### CaS (rock salt): setting the mean nearest-neighbour distance by biaxial strain in the (111) plane

We look for the biaxial strain in the (111) plane that gives CaS (rock salt) a mean nearest-neighbour distance of 2.7737 Å, to within 0.0020 Å. Each run is an LDA calculation in VASP. Only a limited set of settings is available. It consists of -1.6, -0.8, 0, +0.8 and +1.6 %.

The search begins at 0 %, with a result of 2.7826 Å.

Here the result is too high. It is known that stretching a crystal usually moves its atoms apart. Following this, we try -0.8 %. It yields 2.7736 Å.

It meets the tolerance. In total the search took two runs.